Adjustment of pressure to obtain a given Drude plasma energy in ScAs (rock salt)

This section determines the pressure at which the Drude plasma energy of ScAs (rock salt) reaches 3.213 eV, within 0.020 eV. The question is answered by calculations with PBEsol in the unnamed code. For this purpose, computations are limited to the values 0, 2, 4 and 8 GPa.

A first calculation is carried out at 0 GPa and returns 3.126 eV. The search began at the edge of the range of settings, where the computed value proved too low. All remaining candidates lie on a single side, and among them 2 GPa is examined next, with a result of 3.214 eV.

The target is thereby reached within the tolerance, and the search closes after two runs. An interpolation between the runs indicates that exactly 3.213 eV corresponds to about 1.98 GPa.